For Ba2HfPbO6 (P4/mmm), the transverse strain is to be brought to −0.472 % within 0.050 % by choosing the strain along [001] under uniaxial stress. Runs use PET-OMAD-S+D3(BJ) in UPET 0.3.1. The choice is restricted to -2.4, -1.2, +1.2 and +2.4 %.

The search begins at +1.2 %, which gives −0.242 %. So far the result is too high. It is known that a crystal that is stretched in one direction usually shrinks across it. The search therefore moves to +2.4 %, which gives −0.469 %. That is within the tolerance, so the search ends here.